**Adjusting the thickness of a film with (100) faces to set the maximum atomic spin moment of MgMnGe (P4/nmm)**

Let us ask at what thickness of a film with (100) faces the maximum atomic spin moment of MgMnGe (P4/nmm) equals 2.672 μB, allowing a tolerance of 0.003 μB. The answer comes from calculations with PBEsol, made in GPAW 26.7.0. Only a discrete set of settings can be examined here, namely 3.8, 5.7, 7.7 and 9.6 Å.

Starting at 3.8 Å, we find 2.809 μB. The first run used a setting at one end of the available range, and its value came out too high. Only the settings on one side of it therefore remain, and the next is 7.7 Å, which gives 2.671 μB. That is within the tolerance, and the search stops here.